This entry records a search among 12 crystals that contain indium for one with an effective hole mass of 1.701 mₑ, to within 0.070 mₑ. Candidates are calculated one after another using SCAN in GPAW 26.7.0. The crystal structures were relaxed beforehand with PBEsol.

The table below lists the minimum direct gap of the candidates, taken from previous calculations.

| candidate | structure | minimum direct gap (eV) |
|---|---|---|
| Sc2InN3 | P-3m1 | 2.564 |
| Ga2In4As3P3 | Cm | 0.560 |
| GaIn5P6 | P3m1 | 0.819 |
| In2BP3 | I-4m2 | 0.579 |
| KInSe2 | I4/mcm | 2.274 |
| Ga3In5Se8 | C2 | 0.960 |
| InB3P4 | I-42m | 0.835 |
| NbInO4 | C2/m | 4.326 |
| Sc2InBiO6 | Cm | 3.011 |
| Al2InAs2P | P3m1 | 1.372 |
| GaIn2As2P | Cm | 0.448 |
| ScInN2 | Pm | 2.045 |

In earlier work on crystals that contain indium, crystals with a larger minimum direct gap have mostly shown a larger effective hole mass. The next candidate is chosen with this in mind. The search began with GaIn2As2P. Its effective hole mass came out as 0.085 mₑ. As the value is too low, the search moved to a larger minimum direct gap, choosing Sc2InBiO6 (3.011 eV). The calculation gave 1.743 mₑ. With a result of 1.743 mₑ, Sc2InBiO6 lies within the tolerance. In total, two runs were needed.